### The pressure at which K (bcc) attains a given change in volume per atom

The question is at which pressure the change in volume per atom of K (bcc) reaches −36.91 %, within 0.90 %. Calculations with PET-MAD-S 1.6 in UPET 0.3.1 answer it. Runs could be performed at 1, 2, 3 and 4 GPa and at no other settings.

A first calculation at 1 GPa gives −19.31 %.

The value from the first run, made at an extreme setting, exceeds the target. With the search thus confined to one side, 3 GPa follows and gives −34.35 %.

The last step went the right way but not far enough, so the next run is at 4 GPa. It gives −38.75 %.

Neither 3 GPa nor 4 GPa, adjacent among the available settings, gives a result within the tolerance, although the target of −36.91 % lies between them. The better of the two is 4 GPa, with −38.75 %. A straight line through both results meets the target at roughly 3.6 GPa.